A target ionisation energy among films with (010) faces

The question here is which of 14 films with (010) faces has an ionisation energy of 6.6 eV, within 0.1 eV. We calculate the ionisation energy for one candidate at a time, using PBE in VASP 6.6.1. Earlier calculations provide the band gap of every candidate, as summarized in the following table.

```
candidate         crystal structure                    film  band gap (eV)
GaCuTeSe(010)                    Cc                   8.3 Å            1.0
BaF2(010)                      Pnma                   6.2 Å            5.6
LiPbIO(010)                    C2/m                  10.1 Å            2.6
GaInN2(010)                      Cm                   5.1 Å            0.6
AlGaInP3(010)                    Cm                   8.0 Å            1.4
KYC4(010)                      C2/m                   7.7 Å            2.7
CaTi2O5(010)                   Pmmn                  17.6 Å            2.7
ZrO2(010)                         –  8 Å, Zr at the surface            2.0
Sc3Al2N5(010)                  Immm                   8.9 Å            0.7
AlGaInBSb4(010)                  Cm                  10.7 Å            0.6
CaMgC4(010)                      Cm                   5.5 Å            2.5
AlIn2As3(010)                    Cc                   6.4 Å            0.5
Zn3Be3Se2S4(010)                 Cm                   5.6 Å            2.3
MgMnS2(010)                      Cm                   7.3 Å            0.6
```

Earlier results for films with (010) faces show that those with a larger band gap mostly also have a higher ionisation energy. We used this to guide the choice of candidates.

For AlGaInBSb4(010), the first candidate, the calculated ionisation energy is 4.7 eV. To bring the value up, we take KYC4(010), which has a larger band gap (2.7 eV). This gives 5.7 eV. The result is below the target. We therefore pick BaF2(010), whose band gap is larger at 5.6 eV, and obtain 6.6 eV. This crystal therefore meets the requirement, which completes the search after three runs.